The volume per atom of ZrC (rock salt) was to be brought to 11.20 Å³, within 0.10 Å³, by choice of the share of Zr replaced by Ti. The runs used PBE in Quantum ESPRESSO 7.5. Only the settings 0, 33.3, 66.7 and 100 % were available for the runs.

The first run, at 33.3 %, gave 12.15 Å³. Too high so far. One run alone could not show the direction, and a second was made at 100 %, with 10.17 Å³. A straight line through the last two runs reached the target at about 65 %. The nearest setting available, 66.7 %, gave 11.19 Å³. The result fell within the tolerance, and no further runs were needed.